## Selecting from films with (11-20) faces that contain phosphorus by minimum direct gap

One candidate at a time, calculations with r2SCAN in the unnamed plane-wave code determine the minimum direct gap until one of 16 films with (11-20) faces that contain phosphorus gives 1.166 eV within 0.060 eV. The following table gives the mean nearest-neighbour distance of each candidate from earlier calculations.

```
candidate           crystal structure    film  mean nearest-neighbour distance (Å)
CaCuP(11-20)                 P6_3/mmc   4.0 Å                                 2.40
Al3GaP2N2(11-20)                 P3m1   3.5 Å                                 1.97
GaIn2P3(11-20)                   P3m1   6.1 Å                                 2.43
GaInP2(11-20)                    P3m1   8.0 Å                                 2.38
Ga2In3As3P2(11-20)                R3m   4.1 Å                                 2.42
Ga5As3P2(11-20)                   R3m   3.9 Å                                 2.34
NaSnP(11-20)                   P6_3mc   7.9 Å                                 2.64
AlGa4P5(11-20)                    R3m   7.7 Å                                 2.33
AlP(11-20)                   wurtzite  13.5 Å                                 2.34
AlGa2AsP2(11-20)                 P3m1   7.9 Å                                 2.35
BaAgP(11-20)                 P6_3/mmc  11.1 Å                                 2.76
K4ZnP2(11-20)                    R-3m   5.6 Å                                 2.72
Al2GaAs2P(11-20)                 P3m1   5.9 Å                                 2.39
Al4GaAs4P(11-20)                  R3m   8.0 Å                                 2.40
GaAlP2(11-20)                    P3m1   7.7 Å                                 2.32
Al3As2P(11-20)                   P3m1   8.0 Å                                 2.38
```

For films with (11-20) faces that contain phosphorus, earlier results link a larger mean nearest-neighbour distance to a smaller minimum direct gap in most cases. The choice of the next candidate follows this trend.

The first candidate is GaAlP2(11-20). Its minimum direct gap is 2.235 eV.

Since the value lies above the target, the search picks NaSnP(11-20), whose mean nearest-neighbour distance of 2.64 Å is larger. It gives 1.199 eV.

With this match, the search concludes after two runs.